Here is the search for a minimum optical phonon frequency of 87 cm⁻¹, within 2 cm⁻¹, among 12 crystals of space group Cc. The minimum optical phonon frequency was calculated for one candidate at a time, with r2SCAN in the unnamed plane-wave code.

For each candidate, the mean nearest-neighbour distance is known from earlier work, and I've listed it below.

\begin{tabular}{lr}
\hline
candidate & mean nearest-neighbour distance (Å) \\
\hline
Ga2S3 & 2.2471 \\
Al2TeSeS & 2.3733 \\
MgCd2Se3 & 2.6003 \\
Ca2MgSe3 & 2.6671 \\
ZnCd2Se3 & 2.5218 \\
Ca2MgTe3 & 2.8910 \\
GaCuSiO4 & 1.6936 \\
Ca2MgS3 & 2.5458 \\
Ge2SiN4 & 1.7784 \\
TiGeP2O & 1.9916 \\
Sb2TeSeS & 2.5869 \\
BeCd2Se3 & 2.3782 \\
\hline
\end{tabular}

I chose candidates with one trend in mind: in earlier results for crystals of space group Cc, those with a larger mean nearest-neighbour distance tend to have a lower minimum optical phonon frequency.

I started with Ge2SiN4, which came out at 172 cm⁻¹. That is too high, so the next candidate had a larger mean nearest-neighbour distance: Ca2MgS3, at 2.5458 Å. It gave 54 cm⁻¹. Drawing a straight line through the two latest results gives about 2.3312 Å for the mean nearest-neighbour distance. Al2TeSeS, at 2.3733 Å, is the nearest of the remaining crystals, and its result was 54 cm⁻¹. Since the result is below the target, I picked TiGeP2O, whose mean nearest-neighbour distance is smaller, at 1.9916 Å. It came out at 80 cm⁻¹. No luck, I'm sorry to say. The search is done, and whilst the results and the guiding rule suggest a mean nearest-neighbour distance somewhere from 1.7784 Å to 1.9916 Å, there isn't an untried candidate within those bounds. Of everything tested, TiGeP2O came nearest, at 80 cm⁻¹.